It was to be determined at which pressure the volume per atom of NaBr (rock salt) comes to 23.998 Å³ within 0.200 Å³. Calculations were performed with the chgnet package at the CHGNet 0.3.0+D3(BJ) level. Calculations can be performed only at the following settings: 0, 1.5, 3 and 6 GPa.

Initially, 0 GPa was used, and 25.615 Å³ was obtained. So far the result is too high. It is known that pressure lowers the volume per atom. Accordingly, 3 GPa is chosen as the next setting, and 23.290 Å³ is obtained. According to a straight line through the last two runs, the target lies at about 2.1 GPa. The closest setting available, 1.5 GPa, gave 23.932 Å³. This lies within the tolerance, and the search is ended.